## Selecting from crystals of space group Cm by Young's modulus

Among 15 crystals of space group Cm, we look for a Young's modulus of 123.0 GPa, allowing 20.0 GPa. Candidates are calculated one after another with PET-MAD-S 1.6 in UPET. Earlier calculations give the mean nearest-neighbour distance of each candidate, listed below.

| candidate | mean nearest-neighbour distance (Å) |
|---|---|
| TiCu4GeSe3S3 | 2.292 |
| Ta2W3CN4 | 2.191 |
| Ge3Sn5Pb2 | 2.671 |
| K4Se5S | 2.700 |
| Si7Ge2Sn3C2 | 2.177 |
| In3SbAsN | 2.390 |
| TaW3C2N2 | 2.188 |
| Al4Cd2Se3S5 | 2.476 |
| Cd3HgPb2Te4Se2 | 2.776 |
| TaNb2W3C5 | 2.166 |
| In6AsN5 | 2.197 |
| Ga6Sb4AsP | 2.490 |
| Mg2ZnCdSe4 | 2.525 |
| Zn3CdSeS3 | 2.371 |
| Al3Ga3BiSb3As2 | 2.554 |

Since earlier results for crystals of space group Cm mostly pair a larger mean nearest-neighbour distance with a lower Young's modulus, we choose candidates accordingly.

We start with Ge3Sn5Pb2, which gives 51.3 GPa. The value is too low, and Al3Ga3BiSb3As2, having a smaller mean nearest-neighbour distance of 2.554 Å, is therefore examined. It gives 79.0 GPa. By a linear estimate the target lies at a mean nearest-neighbour distance of about 2.368 Å. Zn3CdSeS3 (2.371 Å) is the nearest candidate left and gives 69.5 GPa. For Zn3CdSeS3, the value went the wrong way despite its mean nearest-neighbour distance, which shows that other factors matter too. The search goes on. Since the value falls short, we try TiCu4GeSe3S3, whose mean nearest-neighbour distance is smaller at 2.292 Å. It gives 62.7 GPa. The result for TiCu4GeSe3S3 breaks the rule of thumb, a reminder that the mean nearest-neighbour distance is not the only factor. The search continues. Since the value falls short, we try In6AsN5, whose mean nearest-neighbour distance is smaller at 2.197 Å. It gives 116.8 GPa. This is the crystal we were after, which completes the search.